For Hg4Te3Se (Pmm2), the share of Te replaced by S that gives a formation energy of −0.224 eV/atom, within 0.010 eV/atom, is sought here with LDA in CP2K 2026.2. The accessible settings are limited to 0, 33.3, 66.7 and 100 %, and no intermediate values can be run.

Starting at 66.7 %, the result is −0.205 eV/atom. This is too high, and one run does not show which way to go, so a second run is made at 33.3 %. It gives −0.178 eV/atom. Drawing a straight line through the last two results points to about 90 %. At 100 %, the nearest setting available, the result is −0.254 eV/atom. Between the neighbouring settings 66.7 % and 100 % lies the target of −0.224 eV/atom, but neither result is within the tolerance. The nearest result belongs to 66.7 %, at −0.205 eV/atom. Interpolating linearly between the two gives about 80 % as the point where the target would be reached.